Task: determine the biaxial strain in the (100) plane for which the band gap of MgZnO2 (P4/mmm) equals 3.339 eV to within 0.005 eV, using HSE06@PBE calculations in GPAW 26.7.0. Before these calculations, the structures were relaxed with PBE. The runs are restricted to -2.25, -1.5, -0.75 and 0 %, and no other settings are available.

We start at 0 % and obtain 3.255 eV. Since the first run was already at an end of the range and came out too low, all remaining settings lie on one side. -0.75 % is next and gives 3.293 eV. A straight line through the two latest results meets the target near -1.66 %, so the next run is at -1.5 %: 3.328 eV. The step was in the correct direction yet fell short, so we move further, to -2.25 %, and obtain 3.355 eV. The target of 3.339 eV falls between the results for -2.25 % and -1.5 %, which are adjacent settings, yet neither result is within the tolerance. We therefore report the closest, -1.5 %, at 3.328 eV. Linear interpolation between the two places the target at roughly -1.81 %.